Screening crystals that contain phosphorus for a given band gap

This brief looks among 9 crystals that contain phosphorus for one with a band gap of 0.512 eV, with a tolerance of 0.020 eV. Runs use LDA in GPAW, one candidate at a time. All calculations start from structures relaxed with r2SCAN. Below, I list the known mean atomic mass of every candidate.

```
candidate	mean atomic mass (u)
AlGa2As2P (Imm2)	57.87
InBAsP (Pmn2_1)	57.88
Al2PN (Pmc2_1)	24.74
Cd2Sn2As3P (C2)	89.75
Al2Ga2Sb3P (Amm2)	73.71
Mg4PbAs2P2 (P4/mmm)	57.36
TaCrMo2P4 (Pmm2)	68.59
Al5InP4N2 (Pm)	33.47
AlGa2In2As3P2 (Cm)	68.28
```

Within crystals that contain phosphorus, earlier results link a higher mean atomic mass to a smaller band gap in most cases. I let this steer the search.

Starting with Al2Ga2Sb3P, I obtain 0.000 eV. Below the target, so the next candidate should have a lower mean atomic mass. Mg4PbAs2P2, at 57.36 u, gives 0.000 eV. The result is below the target. Next is Al5InP4N2, whose mean atomic mass is lower at 33.47 u. It gives 0.418 eV. A straight line through the last two results puts the target at a mean atomic mass of about 28.10 u. Of those left, Al2PN comes nearest (24.74 u), and it gives 0.517 eV. That puts it within the tolerance of the target, so this is the crystal sought, found after four runs.